Searching over the biaxial strain in the (001) plane for a target density in Al5Co2NiCu2 (P4mm)

We wish to determine the biaxial strain in the (001) plane that brings the density of Al5Co2NiCu2 (P4mm) to 6.145 g/cm³, to within 0.007 g/cm³. The calculations are made in VASP with PBEsol. It should be kept in mind that runs are possible at -1.5, -0.75, 0, +0.75 and +1.5 % and at no other settings.

The first run, at 0 %, gives 6.067 g/cm³. The value so far is too low. We know that stretching a crystal usually lowers its density, so the next setting to try is -1.5 %. It gives 6.140 g/cm³. The result meets the target of 6.145 g/cm³ within the tolerance, and no further runs are needed.